In this exercise we ask at which share of B replaced by Al the band gap of BN (single layer) reaches 5.17 eV, within 0.08 eV. We answer it with HSE06@PBE calculations in GPAW 26.7.0. A relaxation with PBE provided the crystal structures for these calculations. For this exercise, a calculation can be done at 0, 25, 50, 75 and 100 %, but not in between or beyond these values.

Our first try is at 100 %, and it comes out at 4.05 eV. We began at one end of the range and got a value below the target. The search can only continue in one direction now. Trying 75 % gives 4.13 eV.

We moved in the right direction, just not far enough. The next run, at 50 %, gives 4.59 eV. Drawing a straight line through the last two points, we expect the target near 18 %. We run the closest setting, 25 %, and get 5.13 eV. The run at 25 % gives 5.13 eV, which meets the target of 5.17 eV. In all, the search needed four runs.